Finding the right biaxial strain in the (0001) plane for the band gap of SnSeS (P3m1)

The aim was a band gap of 0.34 eV for SnSeS (P3m1), within 0.02 eV, by adjusting the biaxial strain in the (0001) plane. All runs were LDA calculations in CP2K. The set-up only allows runs at -1.5, -0.75, 0, +0.75 and +1.5 %, so I can't check any intermediate values.

At 0 %, the starting point, the result was 0.49 eV.

Since the result is above the target and one run says nothing about the direction, I ran a second calculation at +1.5 %, which came to 0.33 eV. That falls within the tolerance, so no further runs were needed.